This section asks which thickness of a film with (100) faces gives Sc2Al2InN5 (C2/m) a band gap of 0.404 eV, within 0.020 eV, and answers it with PBEsol calculations in VASP 6.6.1. Calculations can be done at 4.4, 8.8, 13.2 and 17.6 Å and at no other setting.

The first value, obtained at 4.4 Å, is 0.000 eV. A value that is too low at the outermost setting leaves a single direction open. The search therefore continues with 8.8 Å and obtains 0.262 eV. Since the last step fell short, the next run goes further, to 17.6 Å, and gives 0.478 eV. With the target between the values at 8.8 Å and 17.6 Å, the setting 13.2 Å is chosen next. It gives 0.393 eV. The result lies close enough to 0.404 eV, so the search stops after four runs.